**Finding the strain along [001] under uniaxial stress that gives SrO (rock salt) a chosen density**

We want to find the strain along [001] under uniaxial stress at which SrO (rock salt) has a density of 5.01 g/cm³, with a tolerance of 0.01 g/cm³. To do this, we run SCAN calculations in GPAW at several settings. The available settings are -2, -1, 0 and +1 %. Any answer therefore has to be one of these values.

A first run at −2 % returns 5.07 g/cm³. The result so far is too high. Since stretching a crystal usually lowers its density, the next setting should lie on the side that corrects this, so we ran −1 %, which gave 5.04 g/cm³. Assuming the result changes linearly through the last two runs, the target lies at about 0.0 %. Using the nearest possible setting, 0 %, we obtain 5.01 g/cm³. This meets the target within the tolerance, and the search stops here. All together, three runs were made.